The aim here is an in-plane stress of 3.636 GPa for SiGe (R-3m), to within 0.400 GPa, by adjusting the biaxial strain in the (0001) plane. Each trial is a calculation with Tersoff in LAMMPS. The calculations can only be carried out at a fixed set of settings, namely -2, -1, +1 and +2 %.

Starting at -2 %, the calculation returns -4.235 GPa. It is known that more stretching needs more tensile stress. Because the result obtained so far is too low, the next run uses -1 %, and it yields -2.062 GPa.

If the result changed in a straight line, the target would lie at about +1.6 %. The run at +2 %, the nearest available setting, gives 3.757 GPa. With this, the target of 3.636 GPa is met within the tolerance, and no further runs are needed.

Taken together, the runs described above look like this, listed in the order they were performed.

| strain (%) | in-plane stress (GPa) |
|---|---|
| -2 | -4.235 |
| -1 | -2.062 |
| 2 | 3.757 |